### A worked search: the formation energy of crystals that contain titanium

Which of 10 crystals that contain titanium had a formation energy of −0.4781 eV/atom, within 0.1000 eV/atom? To find out, we calculated the formation energy of one candidate at a time, using LDA in Quantum ESPRESSO. The mean nearest-neighbour distance of each candidate was already known from earlier calculations. We listed these values in the table below.

| candidate | mean nearest-neighbour distance (Å) |
|---|---|
| TiNbAl4 (Amm2) | 2.676 |
| TiNbO4 (P-4m2) | 1.954 |
| TiRuO3 (R3c) | 1.952 |
| Sr3Ti2SnO9 (P-3m1) | 2.092 |
| TiO2 (I4_1/amd) | 1.914 |
| TiTaNbMo3 (Cmm2) | 2.683 |
| Zr3TiN4 (Pm-3m) | 2.228 |
| TiNiGe (half-Heusler) | 2.398 |
| TiCo (CsCl type) | 2.511 |
| TiNbN2 (P4/mmm) | 2.131 |

We used a trend seen in earlier results for crystals that contain titanium: those with a larger mean nearest-neighbour distance mostly had a higher formation energy. This guided which candidate we picked. As the first candidate we took TiNbO4. The result was −3.0710 eV/atom. The last value was too low, so we looked for a larger mean nearest-neighbour distance. With 2.511 Å, TiCo fit, and it gave −0.4278 eV/atom. Its result fell within the tolerance of the target, and we ended the search after two runs.